I looked for a crystal among 10 gallium-doped crystals that contain oxygen whose change in volume per atom is 1.549 %, allowing 0.200 % either way, using PBEsol in the unnamed code on one candidate at a time.

I list the distance to the site's neighbours of each candidate here, as known from earlier calculations.

```
candidate  crystal structure                      defect  mean distance to neighbours (Å)
BaSnO3      cubic perovskite  Ga-doped, cell of 40 atoms                           2.0291
In2O3                   R-3c  Ga-doped, cell of 30 atoms                           2.0496
Mg2HfSiO6                 R3  Ga-doped, cell of 40 atoms                           2.0188
Ca2SiO4               I4/mmm  Ga-doped, cell of 35 atoms                           1.9297
Sr2SnO4                 Cmce  Ga-doped, cell of 28 atoms                           1.9901
NaAlO2                  R-3m  Ga-doped, cell of 64 atoms                           1.9990
Si3GeO8                   C2  Ga-doped, cell of 48 atoms                           1.8149
KLaMoO4               P4/nmm  Ga-doped, cell of 28 atoms                           2.0908
MgSiO3                  Cmcm  Ga-doped, cell of 30 atoms                           1.9585
CaGe2O5                  P-1  Ga-doped, cell of 32 atoms                           1.9757
```

The choice is guided by earlier results for gallium-doped crystals that contain oxygen, where a larger distance to the site's neighbours has mostly come with a smaller change in volume per atom. The first candidate is Ga-doped Mg2HfSiO6, and its change in volume per atom comes out as -1.044 %. Too low, so I move to a smaller distance to the site's neighbours and pick Ga-doped Ca2SiO4 (1.9297 Å). The result is 3.067 %. Drawing a straight line through the two most recent results, the target corresponds to a distance to the site's neighbours of roughly 1.9626 Å. Of the candidates left, Ga-doped MgSiO3 (1.9585 Å) is nearest, and its result is 3.025 %. Too high, so I move to a larger distance to the site's neighbours and pick Ga-doped NaAlO2 (1.9990 Å). The result is 0.570 %. The last two results define a straight line that reaches the target at a distance to the site's neighbours of about 1.9828 Å. Of the candidates not yet calculated, Ga-doped CaGe2O5 (1.9757 Å) is closest, and its result is 1.432 %. That matches the target of 1.549 %, so the search ends here after five runs.